**Thickness of a film with (001) faces needed to reach a target electron affinity in TiO2 (I4_1/amd)**

For TiO2 (I4_1/amd), the question is which thickness of a film with (001) faces gives an electron affinity of 4.295 eV, within 0.020 eV. Calculations with PBE, run in VASP, are used to answer it. All structures were first relaxed with PBEsol. Only then were the listed properties calculated, with a different method. The runs were limited to 4.8, 7.2, 9.6 and 12 Å, and any answer has to be chosen from among these settings.

We begin at 12 Å, where the calculation gives 4.749 eV. The search began at one boundary of the settings, where the value proved too high. Moving to the only side left, it tries 9.6 Å and finds 4.721 eV. Going on in the same direction, the next calculation is at 7.2 Å. It gives 4.640 eV. The direction was right but the step too short. A run further on, at 4.8 Å, gives 4.282 eV. That result is close enough to the target of 4.295 eV, and no further runs are needed.